Which of these 11 crystals of space group Pm has a minimum direct gap of 4.4 eV, within 0.1 eV? I calculated the minimum direct gap one candidate at a time with PBEsol in VASP 6.6.1.

The table lists the formation energy of each candidate, known from previous calculations.

```
candidate     formation energy (eV/atom)
Zn5HgS6                           -0.693
MgHg3S4                           -0.476
Zn5HgSe6                          -0.574
Y2GaAsN4                          -0.777
Pb4Te3S                           -0.390
Zr3HfO8                           -3.574
Mg2Sc2AlGaO8                      -2.996
CsRbGe2Cl6                        -1.364
Zn5HgTe6                          -0.346
BaSn2PbO6                         -1.891
BaCaZr2O6                         -3.336
```

The choice leans on earlier results for crystals of space group Pm, where a higher formation energy has mostly meant a smaller minimum direct gap. Candidate 1 is Zn5HgSe6, with a minimum direct gap of 0.6 eV. Too low. Going to a lower formation energy, I picked Zr3HfO8 (-3.574 eV/atom), which gives 4.3 eV. This crystal fits the target of 4.4 eV. The search ends here.